**Selection of a crystal by volume per atom from crystals that contain fluorine**

Which of 8 crystals that contain fluorine has a volume per atom of 16.34 Å³ within 0.10 Å³ is determined by PBE+U calculations in VASP, one candidate at a time.

The candidates, with their known mean atomic mass:

| candidate | structure | mean atomic mass (u) |
|---|---|---|
| NaFe2F7 | Cmmm | 26.8 |
| KMgCrF6 | Imma | 25.5 |
| KMgFeF6 | Imma | 25.9 |
| RbMnF4 | P2_1/c | 36.1 |
| CsKMn2F8 | P4/n | 36.2 |
| K2NiCuF6 | P4mm | 31.4 |
| FeNi2F9 | P-3m1 | 28.7 |
| Rb2TiNi3F12 | R-3m | 34.6 |

Earlier results for crystals that contain fluorine show that those with a higher mean atomic mass mostly have a larger volume per atom, which guides the choice.

The search begins with NaFe2F7, at 12.72 Å³. This is too low, so a crystal with a higher mean atomic mass is next: CsKMn2F8, at 36.2 u. It gives 16.36 Å³. The result is within tolerance, and the search ends with this crystal after two runs.